We have 15 crystals of four elements and want the one whose effective hole mass is 3.8 mₑ, give or take 0.1 mₑ. Using mBJ in VASP, we compute the effective hole mass candidate by candidate. The structures used here had already been relaxed with r2SCAN.

Earlier calculations give us the band gap of every candidate, listed below.

| candidate | band gap (eV) |
|---|---|
| LuYSi2O7 (C2) | 7.054 |
| HfSn2Pb3O9 (Cmmm) | 3.770 |
| Rb2KAsF6 (Fm-3m) | 5.820 |
| MgZnCd2O4 (P1) | 2.244 |
| Y2Sc2AlN5 (C2/m) | 1.229 |
| LaSc2SbO6 (R32) | 1.645 |
| SiGe2SnO8 (Imm2) | 3.644 |
| AlGa3In2N6 (P31m) | 2.381 |
| CaAg2SiS4 (I222) | 1.596 |
| ZrHf2SiO8 (Cmm2) | 4.147 |
| Si5Ge2PbC4 (R3) | 0.643 |
| GaBiTeS2 (Imm2) | 1.548 |
| Al3Ga3In2N8 (Pm) | 2.037 |
| Al4Ga2AsP5 (Cm) | 2.221 |
| ZrTiSn2O6 (P4mm) | 1.520 |

We can use a trend from earlier results. For crystals of four elements, the effective hole mass is mostly larger where the band gap is larger.

1. Our first calculation, for Y2Sc2AlN5, gives 0.5 mₑ.
2. Since the result is below the target, we pick LuYSi2O7, with a larger band gap of 7.054 eV. Result: 3.8 mₑ.

This is the crystal we were looking for, found after two runs.